## A search among tin-doped crystals for a chosen change in volume per atom

In this section I look among 10 tin-doped crystals for one whose change in volume per atom is 1.503 %, to within 0.090 %. Each candidate was calculated in turn with r2SCAN+D3(BJ)-ATM, using the unnamed code. I begin with the distance to the site's neighbours of the candidates, known from earlier calculations and given in the table below.

| candidate | crystal structure | defect | mean distance to neighbours (Å) |
|---|---|---|---|
| Sr3SiO | Imma | Sn-doped, cell of 40 atoms | 3.6032 |
| Ga6In2Sb3As5 | P3m1 | Sn-doped, cell of 48 atoms | 2.6768 |
| Na3InP2O8 | C2/m | Sn-doped, cell of 56 atoms | 1.9287 |
| Hf4CN2 | I-4m2 | Sn-doped, cell of 35 atoms | 2.4525 |
| ZnS | P6_3mc | Sn-doped, cell of 32 atoms | 2.5553 |
| Ga6AsP5 | Cm | Sn-doped, cell of 36 atoms | 2.5636 |
| MgB4 | Pnma | Sn-doped, cell of 40 atoms | 2.2967 |
| AlCu2BS4 | I-4 | Sn-doped, cell of 32 atoms | 2.5381 |
| Zn2Si2As3P | C2 | Sn-doped, cell of 48 atoms | 2.5467 |
| Sc2Ge2O7 | C2/m | Sn-doped, cell of 33 atoms | 1.9384 |

In earlier results for tin-doped crystals, the distance to the site's neighbours and the change in volume per atom have mostly moved in opposite directions, a larger distance to the site's neighbours going with a smaller change in volume per atom. I follow this trend in picking the next candidate. The first candidate is Sn-doped MgB4, with a change in volume per atom of 6.595 %. This is too high, so I turned to a crystal with a larger distance to the site's neighbours: Sn-doped Ga6In2Sb3As5, whose distance to the site's neighbours is 2.6768 Å. It gives -0.289 %. A straight line through the last two results puts the target at a distance to the site's neighbours of about 2.5779 Å. Of the remaining candidates, Sn-doped Ga6AsP5 comes nearest, at 2.5636 Å, and it gives 1.233 %. On a linear estimate, the target corresponds to a distance to the site's neighbours of about 2.5435 Å. Among the candidates not yet tried, Sn-doped Zn2Si2As3P is closest with 2.5467 Å. Its result is 1.497 %. This is the crystal I was looking for, so the search ends here, after four runs.